The task is to find the share of Si replaced by Ge that puts the mean nearest-neighbour distance of Si (diamond) at 2.409 Å, with a tolerance of 0.004 Å. We calculate with r2SCAN, using VASP. The available settings are 0, 25, 62.5, 75 and 100 %. There are no runs at any other setting.

The first calculation, at 0 %, yields 2.355 Å. We started at one end of the settings and landed too low. So the search continues on the only side left, with 62.5 %, giving 2.409 Å. That is within the tolerance, so the search stops here.